### A target formation energy among crystals of space group Cmmm

Among 10 crystals of space group Cmmm, which has a formation energy of −2.7244 eV/atom? We accept a deviation of 0.0900 eV/atom. The formation energy comes from LDA calculations in VASP 6.6.1, one candidate at a time. The volume per atom of every candidate is known from earlier calculations. The table lists them.

```
candidate  volume per atom (Å³)
Al4CuRu                    13.6
SiTeO4                     10.8
ZrTi2O                     14.0
TaRuO4                     10.9
NbRe5                      14.9
NbW5                       15.7
SnTeO4                     13.1
TiMnO4                      9.5
GeTeO4                     11.6
Ta5Nb                      17.3
```

In crystals of space group Cmmm, a larger volume per atom tends to come with a higher formation energy. Earlier results show this, and it steers the next pick.

Starting with ZrTi2O, we obtain −1.6919 eV/atom. This lies above the target. We move to a smaller volume per atom and pick GeTeO4 (11.6 Å³). It gives −1.5112 eV/atom. The rule of thumb failed for GeTeO4. Its result is further from the target, so volume per atom is not the whole story. The search continues. Since the value is too high, the next candidate has a smaller volume per atom. That is TiMnO4, with 9.5 Å³. Its result is −2.6921 eV/atom. TiMnO4 gives −2.6921 eV/atom and so meets the target. That took three runs.